Here we search for the biaxial strain in the (0001) plane that gives TiSe2 (CdI2 type) an in-plane stress of 0.761 GPa, within 0.100 GPa, using vdW-DF-cx in SIESTA. Only the settings -1, -0.5, +0.5 and +1 % are available for runs.

We start at +1 % and get 1.405 GPa.

So far the result is too high. We know that more stretching needs more tensile stress, so we move to -0.5 % and get -0.713 GPa.

From the last two runs, a linear estimate puts the target at about +0.54 %. At +0.5 %, the nearest available setting, the result is 0.731 GPa.

This is within the tolerance, so the search stops here.